## Control of the strain normal to the plane of Si4SnC5 (I-4m2) by the biaxial strain in the (100) plane

For Si4SnC5 (I-4m2), we search for the biaxial strain in the (100) plane that gives a strain normal to the plane of 1.6 %, within 0.1 %, using GFN1-xTB as implemented in tblite 0.8.0. We compute this quantity only at -3, -1.5, +1.5 and +3 %.

At +3 %, the calculation yields −1.2 %. With the current value too low, we turn to +1.5 %, because a crystal that is stretched in a plane usually gets thinner across it. This run yields −0.7 %. The last step goes the right way but not far enough, so we continue to −1.5 %, which gives 0.7 %. A linear estimate from the last two runs puts the target near −3.4 %, so we run at −3 %, the closest available setting, and obtain 1.6 %. The result meets the tolerance, and no further runs are needed.